## A target transverse speed of sound among crystals that contain manganese

Using SevenNet-0 in SevenNet, the transverse speed of sound is calculated candidate by candidate until one of the 16 crystals that contain manganese comes within 0.06 km/s of 1.76 km/s.

For each candidate, the table gives the mean atomic mass, which is known beforehand.

```json
[
  {"candidate": "Sr2TiMnO6", "structure": "Fm-3m", "mean atomic mass (u)": 37},
  {"candidate": "MnFe2Ni2Pt3", "structure": "Pmm2", "mean atomic mass (u)": 109},
  {"candidate": "HfVMnOs", "structure": "F-43m", "mean atomic mass (u)": 119},
  {"candidate": "HfTi3Mn4", "structure": "Fmmm", "mean atomic mass (u)": 68},
  {"candidate": "MnFeCo2Pt4", "structure": "Pmm2", "mean atomic mass (u)": 126},
  {"candidate": "MnFe6", "structure": "C2/m", "mean atomic mass (u)": 56},
  {"candidate": "MgMn2F6", "structure": "P-3m1", "mean atomic mass (u)": 28},
  {"candidate": "MnFe3Co2", "structure": "P-3m1", "mean atomic mass (u)": 57},
  {"candidate": "MnZnS2", "structure": "R3m", "mean atomic mass (u)": 46},
  {"candidate": "MnAl2Ru", "structure": "P4/mmm", "mean atomic mass (u)": 52},
  {"candidate": "MnFe2Co", "structure": "P3m1", "mean atomic mass (u)": 56},
  {"candidate": "Na2V3MnO8", "structure": "R3", "mean atomic mass (u)": 27},
  {"candidate": "SrMnNiAs2", "structure": "I-4m2", "mean atomic mass (u)": 70},
  {"candidate": "Mn2ZnAl4Ni", "structure": "Pmmm", "mean atomic mass (u)": 43},
  {"candidate": "Ti3Mn4Mo", "structure": "Fmmm", "mean atomic mass (u)": 57},
  {"candidate": "MnCr4FeS8", "structure": "F-43m", "mean atomic mass (u)": 41}
]
```

The choice of candidates follows a pattern seen in earlier results for crystals that contain manganese: a higher mean atomic mass mostly comes with a lower transverse speed of sound.

First in line is MnFe6, with a transverse speed of sound of 2.60 km/s. The result exceeds the target. Moving to a higher mean atomic mass, the next candidate is MnFe2Ni2Pt3 (109 u), which gives 1.78 km/s. With this result, the search has found its crystal.